# A search over strain along [010] under uniaxial stress for a target minimum direct gap of Sc4In3N7 (C2/m)

We want to find the strain along [010] under uniaxial stress at which the minimum direct gap of Sc4In3N7 (C2/m) reaches 1.754 eV, within 0.005 eV. To answer this, we run calculations with PBE in VASP 6.6.1. Only the settings -2, -1, 0, +1 and +2 % are open to us for calculations.

The search starts at +1 %, where the result is 1.672 eV. We are below the target but cannot yet tell which way to go, so we run at +2 % as well. This gives 1.653 eV.

The last change takes us the wrong way. We therefore switch to 0 %, on the other side, and obtain 1.696 eV. A linear estimate from the last two points puts the target at about -2.7 %. The closest setting available is -2 %, and it yields 1.755 eV. The search stops here, with four runs in total, because this value matches 1.754 eV closely enough.